I looked for a crystal with a maximum atomic spin moment of 2.651 μB, within 0.100 μB, among 9 crystals with the Heusler structure, working through them one at a time with PBEsol in FLEUR MaX-R8.1. The geometries come from an earlier relaxation with r2SCAN, not from these calculations. The table below lists the density of states near the Fermi level of each candidate, taken from earlier calculations.

```
candidate	DOS within 0.2 eV of the Fermi level (states/eV per atom)
MnCo2Ge	0.3
MnAg2Sn	0.3
MnAlRu2	0.3
CoCu2Sn	0.8
InFeCo2	0.4
Al2CoNi	0.7
GaFeCo2	0.3
MnGaPt2	0.5
CrCo2Ge	0.6
```

The choice was guided by earlier results for crystals with the Heusler structure, where those with a higher density of states near the Fermi level mostly have a smaller maximum atomic spin moment. For MnGaPt2, the first one I calculated, the result was 3.671 μB. That is too high, so next I took a crystal with a higher density of states near the Fermi level: Al2CoNi, whose density of states near the Fermi level is 0.7 states/eV per atom. It gave 0.210 μB. From a straight line through the last two results I estimated a density of states near the Fermi level of about 0.6 states/eV per atom, and CrCo2Ge, at 0.6 states/eV per atom, was the closest one still untried. Its result was 2.016 μB. After three runs, the search has come up empty. Going by the results so far and the rule we used to pick candidates, the crystal we want should have a density of states near the Fermi level between 0.5 states/eV per atom and 0.6 states/eV per atom, but none of the untried candidates falls in that range. The closest we got was CrCo2Ge's, at 2.016 μB.